Runs with WC in SIESTA 5.4.2 were made to find the pressure at which Ru (hcp) had a lattice parameter a of 2.662 Å, within 0.002 Å. Only the settings 0, 4, 8, 12 and 16 GPa were available for the runs.

Starting at 12 GPa, the calculated value was 2.673 Å. Because pressure usually shortens the lattice parameters, a result that was too high indicated which side to search next. The workflow ran 16 GPa and obtained 2.663 Å. This value was accepted as within the tolerance, which ended the search.